# Search for a specified effective hole mass among crystals that contain aluminium

The task is to identify which of 12 crystals that contain aluminium has an effective hole mass of 3.60 mₑ, within 0.10 mₑ. The effective hole mass is calculated for one candidate at a time with r2SCAN in VASP. All crystal structures had been relaxed with PBEsol before the present calculations were made. The following table summarises the minimum direct gap of the candidates, taken from earlier calculations.

```
candidate            minimum direct gap (eV)
AlGa3Sb2As2 (P-4m2)                    0.771
AlGaO3 (Cm)                            4.048
NbAlO4 (P2_1/c)                        2.567
Al4GaSb5 (R3m)                         0.989
AlInO3 (R3c)                           3.100
AlGaAg2O4 (Pc)                         1.103
Sc2AlGaO6 (P-6m2)                      4.013
SrTiAl2O6 (R32)                        2.182
Al5Sb3AsP (R3m)                        0.740
Al4Ga4SbP7 (Pm)                        0.801
ScAlN2 (C2/m)                          2.176
VAlC2 (R3m)                            1.623
```

For crystals that contain aluminium, earlier results indicate that the effective hole mass is mostly larger where the minimum direct gap is larger. This trend is used to select the next candidate.

1. For Al5Sb3AsP, the first candidate, the calculated effective hole mass is 0.25 mₑ.
2. The result lies below the target, so AlGaO3 is taken next because of its larger minimum direct gap of 4.048 eV. It gives 3.62 mₑ.

This crystal meets the target of 3.60 mₑ within the tolerance and is the one sought.